This section searches 13 crystals that contain aluminium for a band gap of 0.81 eV, within 0.10 eV. Calculations are done individually with FLEUR, using PBE. The input structures were relaxed with LDA prior to this work.

Known values of the mean atomic mass for all candidates are given in the following table.

```
candidate            mean atomic mass (u)
GaAlAs2 (Pmc2_1)                     61.6
LaAl2BiO6 (P4/mmm)                   49.8
Al3GaIn2N6 (P3m1)                    38.7
Al2InN3 (P3m1)                       35.1
AlCoW (P3_112)                       89.9
Al2AsP (Pmn2_1)                      40.0
Ti3NbAl2C2 (P3m1)                    39.3
AlInBiP (Pm)                         95.4
ScZnAlO4 (Imma)                      28.8
GaAlN2 (Pmc2_1)                      31.2
Al4Ni2CuAg (P4/mmm)                  49.6
La2AlGaAg4 (R-3m)                   100.8
Ga3AlAs4 (Cm)                        67.0
```

For crystals that contain aluminium, earlier results indicate that a higher mean atomic mass mostly goes with a smaller band gap. The next candidate is chosen on this basis.

For AlCoW, the first candidate, the calculated band gap is 0.00 eV.

The result falls short of the target. The next candidate has a lower mean atomic mass: Ga3AlAs4 (67.0 u), which gives 0.81 eV.

This crystal is the one sought, and the search ends.